## The maximum zone-centre phonon frequency without LO shift of crystals of three elements and the search for a set value

We have 13 crystals of three elements. We want one whose maximum zone-centre phonon frequency without LO shift is 451.2 cm⁻¹, give or take 30.0 cm⁻¹. The maximum zone-centre phonon frequency without LO shift comes from LDA calculations in CP2K 2026.2, one crystal after another.

Earlier calculations give the volume per atom of each candidate:

```
candidate	structure	volume per atom (Å³)
Zn2Sn3O5	I4/mmm	14.9
GeSeS	C2/m	20.1
ZrSiO4	F-43m	22.9
Hg2AsBr	R3m	30.2
ZnSn3O4	Pmm2	16.7
B2TeC	P3m1	12.2
GeSeS	P-3m1	20.1
Sc2Ge2Te5	P-3m1	27.1
Ti2SiO2	I-4m2	15.0
TiVB2	P4/mmm	10.1
CsHgSb	P6_3/mmc	37.9
AlGa2As3	Imm2	22.3
Ga4AsP3	Pmm2	20.3
```

We use a trend from earlier results. In crystals of three elements, the maximum zone-centre phonon frequency without LO shift is mostly lower when the volume per atom is larger. The search begins with ZrSiO4, which gives 1061.8 cm⁻¹. This is too high. So the next crystal should have a larger volume per atom. We take CsHgSb, with volume per atom 37.9 Å³. It gives 131.6 cm⁻¹. From a straight line through the two most recent points, a volume per atom of about 32.7 Å³ is expected to meet the target. Among those left, Hg2AsBr (30.2 Å³) is nearest, and its result is 198.6 cm⁻¹. Too low. We move to a smaller volume per atom and pick Sc2Ge2Te5, whose volume per atom is 27.1 Å³. This gives 248.1 cm⁻¹. Result: no match. By the search rule and the data so far, the volume per atom should lie between 22.9 Å³ and 27.1 Å³. The remaining candidates all fall outside this range. Closest result: Sc2Ge2Te5, with 248.1 cm⁻¹.